The task in this exercise is to find the pressure that brings the shear modulus of Ru (hcp) to 215 GPa, to within 1 GPa, using PBEsol as implemented in VASP. Calculations are available only at the following settings: 0, 1.5, 3 and 4.5 GPa.

To start, we try 4.5 GPa, which gives 224 GPa.
Our first choice was an extreme setting, and it produced a value that is too high. Only one side of the range is left to search. Running 3 GPa gives 221 GPa.
Drawing a straight line through the last two points gives an estimate of about 0.0 GPa. We run the nearest setting, 0 GPa, and get 215 GPa.
That value lies close enough to the target of 215 GPa, and the search stops after three runs.